This report tracks a search for the biaxial strain in the (0001) plane that brings the volume per atom of GeSn2Te2Se (P-3m1) to 27.401 Å³ within 0.030 Å³, using PET-OMAD-S in UPET. Only the settings -1.6, -0.8, 0, +0.8 and +1.6 % are available for runs.

At 0 %, the first run gives 27.596 Å³. It is known that stretching a crystal usually gives it more volume. With the value too high, the next setting is −0.8 %, and it gives 27.414 Å³. This is within tolerance of the target, so the search ends.